Tuning the lattice parameter a of La2InAgSb4 (P-4m2): a search over pressure

At which pressure does the lattice parameter a of La2InAgSb4 (P-4m2) come to 4.35 Å, within 0.01 Å? Calculations with r2SCAN, run in VASP 6.6.1, are used to find out. The settings open to calculation are limited to 0, 1.5, 3 and 6 GPa.

The initial calculation, at 3 GPa, returns 4.39 Å.

At this stage the result is too high. It is known that pressure usually shortens the lattice parameters, so the search moved to 6 GPa, which gave 4.35 Å.

That is close enough to the target of 4.35 Å, and the search stops after two runs.